We're searching for the biaxial strain in the (001) plane that gives BaSrCuO3 (Imm2) a density of 6.12 g/cm³, plus or minus 0.01 g/cm³, by running PBEsol in VASP 6.6.1 at several settings. We can only run the calculation at a fixed set of settings, namely -2.25, -1.5, -0.75 and 0 %.

So first we try -0.75 %. That gives 6.00 g/cm³.
The value so far is too low. We know that stretching a crystal usually lowers its density, so the next setting should lie on the side that corrects this. That points to -2.25 %, which gives 6.12 g/cm³.
So the result falls within the tolerance, and the search is finished after two runs.